# Finding the biaxial strain in the (111) plane that gives BeTe (zinc blende) a desired density

We next determine the biaxial strain in the (111) plane that gives BeTe (zinc blende) a density of 5.225 g/cm³, within 0.010 g/cm³, through a series of PBEsol calculations in the unnamed plane-wave code. Runs are available at -0.8, 0, +0.8 and +1.6 % and at no other settings.

The first run, at 0 %, gives 5.154 g/cm³. The value so far is too low. Since stretching a crystal usually lowers its density, the next run moved to -0.8 %, which gave 5.220 g/cm³. That result lies within the tolerance, and no further runs were needed. The search took two runs in total.